## Search among carbon-doped crystals that contain phosphorus for a crystal with a given substitution energy

The question is which of 13 carbon-doped crystals that contain phosphorus has a substitution energy of 3.44 eV, within 0.08 eV. I calculate the substitution energy for one candidate at a time with r2SCAN in VASP 6.6.1. From earlier calculations I already have the distance to the site's neighbours for every candidate:

| candidate | crystal structure | defect | mean distance to neighbours (Å) |
|---|---|---|---|
| B2PN | R3m | C-doped, cell of 28 atoms | 1.63 |
| In4As3P | R3m | C-doped, cell of 32 atoms | 2.24 |
| AlGa3P4 | P-4m2 | C-doped, cell of 32 atoms | 2.03 |
| AlGa5P3N3 | P3m1 | C-doped, cell of 48 atoms | 2.02 |
| Ga5BP6 | P3m1 | C-doped, cell of 36 atoms | 2.00 |
| InB2As2P | P3m1 | C-doped, cell of 24 atoms | 2.16 |
| Ga6PN5 | P3m1 | C-doped, cell of 36 atoms | 1.95 |
| Al6P5N | P31m | C-doped, cell of 36 atoms | 1.99 |
| Al4PN3 | Pm | C-doped, cell of 32 atoms | 1.92 |
| In3AsP2 | P-3m1 | C-doped, cell of 24 atoms | 2.46 |
| In2PN | R3m | C-doped, cell of 28 atoms | 2.24 |
| MoP | WC type | C-doped, cell of 36 atoms | 2.35 |
| Au2P3 | C2/m | C-doped, cell of 30 atoms | 1.80 |

For carbon-doped crystals that contain phosphorus, earlier results show the distance to the site's neighbours and the substitution energy mostly rising together: a larger distance to the site's neighbours, a higher substitution energy. I choose the candidates with this in mind.

Run 1: C-doped B2PN, with a substitution energy of -0.78 eV. Too low. The next candidate has a larger distance to the site's neighbours: C-doped In3AsP2 (2.46 Å). The result is 3.49 eV. That matches the target of 3.44 eV within the tolerance, and I stop after two runs.